**Finding a crystal with a given maximum zone-centre phonon frequency without LO shift among crystals that contain cobalt**

Which of 10 crystals that contain cobalt comes to a maximum zone-centre phonon frequency without LO shift of 372.1 cm⁻¹, within 5.0 cm⁻¹, is found by calculating the candidates one after another with PET-OMat-S in UPET.

To guide the choice, the table below gives the mean atomic mass of each candidate, which is known in advance.

| candidate | structure | mean atomic mass (u) |
|---|---|---|
| Fe2Co3Ni3 | R-3m | 58 |
| Al4Co4NiRu | P4/mmm | 50 |
| Al2CoNi | R3m | 43 |
| Co5NiCu2 | P4/mmm | 60 |
| CoNiCuRu | F-43m | 71 |
| Co2CuAg | P-6m2 | 72 |
| CoNiPt | P3m1 | 104 |
| FeCoPt | P3m1 | 103 |
| Co8Si7Ge | Pm | 46 |
| FeCoSi | P-3m1 | 48 |

In earlier results for crystals that contain cobalt, the mean atomic mass and the maximum zone-centre phonon frequency without LO shift have mostly moved in opposite directions, so that a higher mean atomic mass meant a lower maximum zone-centre phonon frequency without LO shift. The search follows this trend.

1. We start with CoNiPt. Its maximum zone-centre phonon frequency without LO shift is 273.6 cm⁻¹.
2. The last result lies below the target, which calls for a lower mean atomic mass. The candidate CoNiCuRu, at 71 u, yields 240.8 cm⁻¹.
3. Contrary to what the mean atomic mass suggested, CoNiCuRu takes the result further from the target. The rule of thumb has its limits, and we carry on. To bring the value up toward the target, we take Al2CoNi, with a lower mean atomic mass of 43 u. Its result is 371.3 cm⁻¹.

That result lies within the tolerance, which makes this crystal the one being sought. The search ends after three runs.